The target is a minimum direct gap of 0.96 eV ± 0.10 eV. Among 16 crystals of space group Pmm2, candidates are calculated one by one using PBE (GPAW 26.7.0).

For each candidate, the volume per atom is available from earlier calculations and is given in the table below.

```
candidate    volume per atom (Å³)
CaTi2PbO6                  13.598
ScTaPb2O6                  14.132
Cs2Pb2I3Cl3                45.170
Ca3SbP                     34.998
Li2Ag2BrCl3                20.807
Sr2TiSnO6                  13.117
Ba3ZrTi2O9                 14.009
KYSO                       27.151
ScCuSeO                    16.359
Ca2TiSnO6                  12.990
BaZr2PbO6                  15.008
SrZrTiPbO6                 13.843
Cd8Te6SeS                  33.649
ScCuSO                     15.013
Ba2SrTi3O9                 13.052
CdSnSeS                    31.913
```

The selection is guided by earlier results for crystals of space group Pmm2: in these, the minimum direct gap mostly falls as the volume per atom rises. For Cd8Te6SeS, the first candidate, the calculated minimum direct gap is 0.46 eV. The value falls short of the target. KYSO, whose volume per atom is smaller at 27.151 Å³, is calculated next. It gives 1.65 eV. A straight line through the last two results places the target at a volume per atom of about 30.919 Å³. The closest remaining candidate is CdSnSeS (31.913 Å³), which gives 1.01 eV. This is the crystal that was sought, and the search ends.